# How we set the static permittivity of LiNbO3 (R3c) by changing the biaxial strain in the (0001) plane

What we set out to find was the biaxial strain in the (0001) plane that brought the static permittivity of LiNbO3 (R3c) to 35.91 within 0.30, using r2SCAN calculations in the unnamed code. Only the settings -2, -1, 0, +1 and +2 % are admissible for the calculations.

We started at +2 % and got 37.95. That first run, at the outermost setting, gave a value that was too high. Nothing lay past it, so we went the other way to 0 %, and the result was 34.35. Joining the last two results with a straight line pointed to about +0.9 % for the target. The run at +1 %, the nearest available setting, gave 35.94. So we had hit the target within the tolerance and stopped.